Goal: find the pressure that gives Hf (hcp) a Poisson's ratio of 0.3109, to within 0.0009. Each run is a PBEsol calculation in VASP 6.6.1. Calculations exist for 0, 1.5, 3, 4.5 and 6 GPa and for no other settings.

At 0 GPa, the first run gives 0.2916. After a first run at the end of the range that came out too low, only one direction is left. 3 GPa gives 0.3014.

A straight line through the last two points gives about 5.9 GPa. The nearest available setting is 6 GPa. It yields 0.3106. This lies within the tolerance of the target. The search took three runs.